## Screening films that contain selenium by ionisation energy

We search 12 films that contain selenium for an ionisation energy of 6.0 eV, within 0.1 eV. Candidates are calculated one by one with PBEsol in GPAW. Each candidate's mean nearest-neighbour distance, taken from earlier calculations:

```
candidate         crystal structure                     film  mean nearest-neighbour distance (Å)
Pb3Te2Se(110)                I4/mmm                   12.7 Å                               2.9775
Ga2Se3(0001)                 P6_122                    9.6 Å                               2.3910
SnPbSe2(11-20)                 R-3m                    4.3 Å                               2.7544
Ge2SnTe2Se(010)                  Cm                    6.3 Å                               2.6754
SnSeS(110)                     Imma                    8.0 Å                               2.5559
PbSe(001)                 rock salt                    9.1 Å                               2.9564
Cd2TeSe(100)                 Pmn2_1                    6.7 Å                               2.6342
Ge3TeSeS(010)                    Cm                    9.9 Å                               2.5189
ZnHgSeS(11-20)                  R3m                    6.1 Å                               2.3579
Sn2SeS3(110)                   Imm2                    5.2 Å                               2.4962
TaAlSeO3(001)                     –  10 Å, Se at the surface                               1.9805
CdPb2SeS2(10-10)              P-3m1                    3.6 Å                               2.5900
```

A guide for films that contain selenium: when the mean nearest-neighbour distance is larger, the ionisation energy is mostly lower. Earlier results show this.

Starting with SnPbSe2(11-20), we obtain 4.7 eV. Since the value is too low, the next candidate has a smaller mean nearest-neighbour distance. That is ZnHgSeS(11-20), with 2.3579 Å. Its result is 5.7 eV. The value is too low. Next comes TaAlSeO3(001), whose mean nearest-neighbour distance is smaller, at 1.9805 Å. It gives 6.0 eV. The target was 6.0 eV, and this crystal meets it. We stop after three runs.